**A wanted formation energy sought among crystals that contain yttrium**

To identify which of 13 crystals that contain yttrium reaches a formation energy of −3.3972 eV/atom, within 0.0600 eV/atom, the candidates are calculated in turn with LDA in CP2K.

For every candidate, the mean atomic mass is already available, as listed below.

```
candidate          mean atomic mass (u)
Y6InPbC2 (P4/mmm)                  87.9
YN (P6_3/mmc)                      51.5
Y2GaInS6 (P-6m2)                   55.5
YSc3InN5 (R3m)                     40.9
KYTe2 (R-3m)                       95.8
YPO4 (I4_1/amd)                    30.6
Y2ScAlN4 (P4mm)                    38.2
YCo5 (P6/mmm)                      63.9
LaYTe3 (P3m1)                     122.1
Y3GaN4 (P-43m)                     49.1
Y2AlInN4 (P-4m2)                   47.0
YInMoGeS8 (I-4m2)                  52.4
YN (rock salt)                     51.5
```

Among crystals that contain yttrium, a higher formation energy is mostly seen where the mean atomic mass is higher, according to earlier results. This guides the selection.

The first candidate is YInMoGeS8, for which a formation energy of −0.6871 eV/atom is obtained. Too high a value is obtained, so the search moves to a lower mean atomic mass. For YPO4, with 30.6 u, the result is −3.3574 eV/atom. The target value of −3.3972 eV/atom is reached with this crystal, after two runs in total.